Searching among crystals that contain silicon for a crystal with a chosen minimum direct gap

Which of 11 crystals that contain silicon has a minimum direct gap of 5.82 eV, to within 0.10 eV? The minimum direct gap is calculated for one candidate after another with r2SCAN in VASP 6.6.1. Relaxation of the structures had been done with PBE before this step. Each candidate comes with a known mean atomic mass, listed here.

\begin{tabular}{lrr}
\hline
candidate & structure & mean atomic mass (u) \\
\hline
Cu4SiCO6 & C2 & 32.52 \\
ZrHfSi2O8 & C222 & 37.82 \\
Si3GeO8 & P3m1 & 23.74 \\
TiSi2O6 & C222 & 22.23 \\
HfSiGe2O8 & P3 & 39.99 \\
ZrSiO4 & P-6m2 & 30.55 \\
HfSiGe2 & P3m1 & 87.96 \\
TiSiO4 & F222 & 23.32 \\
ZrSiO4 & Cmmm & 30.55 \\
Li2Si2O5 & Ccc2 & 16.67 \\
ZrSiO4 & Pmc2\_1 & 30.55 \\
\hline
\end{tabular}

For crystals that contain silicon, earlier results indicate that minimum direct gap mostly falls where mean atomic mass is higher. The search uses this to pick candidates.

For the first candidate, ZrSiO4 (P-6m2), the minimum direct gap comes out at 5.42 eV. The value lies below the target. A candidate with a lower mean atomic mass is needed. Si3GeO8, at 23.74 u, gives 5.34 eV. Against the rule of thumb, Si3GeO8 lands further from the target, which shows that mean atomic mass alone does not decide. The search continues. Since the result is too low, Li2Si2O5 is chosen next for its lower mean atomic mass of 16.67 u, and it gives 5.86 eV. With this result the crystal that was looked for has been found.